Target: a minimum direct gap of 1.08 eV, within 0.07 eV, among 11 crystals of space group Imm2. Calculations are PBEsol in VASP, one candidate per run.

I collected the formation energy of the candidates from earlier calculations:

```
candidate,formation energy (eV/atom)
Cd2PbTe2Se,-0.3163
Al2GaIn2Sb5,-0.0914
Ga3SbAsP,-0.2301
Ge3Pb5O8,-1.1596
Al2GaIn2P5,-0.3818
Zn6CdO7,-1.4061
LuYIn2O6,-2.5303
Mg7Se6S,-1.2404
Al2GaIn2As5,-0.3051
Al6InAs2P5,-0.4754
MgHg2S3,-0.5810
```

From what I have seen before for crystals of space group Imm2, the minimum direct gap tends to fall as the formation energy rises. I pick candidates on that basis.

Starting with Mg7Se6S, I get a minimum direct gap of 2.53 eV.

Above target. Next candidate: Al2GaIn2Sb5, formation energy -0.0914 eV/atom, which is higher. It gives 0.31 eV.

A straight line through the last two results puts the target at a formation energy of about -0.4899 eV/atom. Among those left, Al6InAs2P5 comes nearest (-0.4754 eV/atom), and it gives 1.10 eV.

Al6InAs2P5 comes out at 1.10 eV, which meets the target of 1.08 eV.